### Searching crystals that contain cobalt for a crystal with a wanted mean nearest-neighbour distance

We search 17 crystals that contain cobalt for one with a mean nearest-neighbour distance of 2.71 Å (to within 0.02 Å), calculating candidates one by one with MACE-MPA-0 in MACE 0.3.16.

We list the known mean atomic mass for each candidate here.

<table>
<tr><th>candidate</th><th>mean atomic mass (u)</th></tr>
<tr><td>HfTa2NbCo6Ge2 (P3m1)</td><td>94.35</td></tr>
<tr><td>CoW2B2 (Immm)</td><td>89.65</td></tr>
<tr><td>Mg3CoO4 (Pm)</td><td>24.48</td></tr>
<tr><td>CoRh (NiAs type)</td><td>80.92</td></tr>
<tr><td>CrCoSi2 (P2_1)</td><td>41.77</td></tr>
<tr><td>Fe2CoPd (Pmmm)</td><td>69.26</td></tr>
<tr><td>CoCuRu (P3m1)</td><td>74.52</td></tr>
<tr><td>Co6NiRh (Pmm2)</td><td>64.40</td></tr>
<tr><td>Co2PtSi6 (P-3m1)</td><td>53.50</td></tr>
<tr><td>Mn2Fe3Co3 (Pmma)</td><td>56.78</td></tr>
<tr><td>Ba2CoMoO6 (Fm-3m)</td><td>52.55</td></tr>
<tr><td>Co3CuTe4 (P2/m)</td><td>93.84</td></tr>
<tr><td>TiAlFeCo (F-43m)</td><td>47.41</td></tr>
<tr><td>CoSb2O6 (P4_2/mnm)</td><td>44.27</td></tr>
<tr><td>TaCo3 (Cu3Au type)</td><td>89.44</td></tr>
<tr><td>CoNiSn8 (C222)</td><td>106.73</td></tr>
<tr><td>Al8CoCu3 (C2)</td><td>38.79</td></tr>
</table>

Among crystals that contain cobalt, a higher mean atomic mass has mostly gone with a larger mean nearest-neighbour distance in earlier results. We use this to pick candidates. We start with Co6NiRh, which gives 2.47 Å. The result is below the target. Next is CoW2B2, with a higher mean atomic mass of 89.65 u, giving 2.10 Å. Against expectation, CoW2B2 moved the result away from the target. The mean atomic mass is clearly only part of the picture, and we continue. Since the value falls short, we try CoNiSn8, whose mean atomic mass is higher at 106.73 u. It gives 2.70 Å. This crystal fits the search, and no further candidates need to be checked.